The aim is to identify which of 10 crystals that contain magnesium has a band gap of 0.41 eV within 0.10 eV. Candidates are calculated one after another with LDA in FLEUR. These calculations were performed on structures that had already been relaxed at the r2SCAN level. Before the search, the mean atomic mass of each candidate is already available, as shown in the following table.

```
candidate,mean atomic mass (u)
MgHg2Te3 (P3m1),134.7
MgO (CsCl type),20.2
BaMg2Sb2 (I4/mmm),85.9
MgBi2 (Cmcm),147.4
MgZnSi (half-Heusler),39.3
MgGa3 (Cu3Au type),58.4
MgWN2 (P6_3/mmc),59.0
CaMg2Bi2 (P-3m1),101.3
MgSe (zinc blende),51.6
MgZnO2 (Pmmn),30.4
```

In earlier results for crystals that contain magnesium, the band gap is mostly smaller when the mean atomic mass is higher. The selection of candidates is based on this. The first candidate is MgHg2Te3, for which a band gap of 0.00 eV is obtained. This result is below the target, so a crystal with a lower mean atomic mass is taken next: CaMg2Bi2, whose mean atomic mass is 101.3 u. It gives 0.44 eV. With this result inside the tolerance, the crystal is identified as the one sought, after two runs.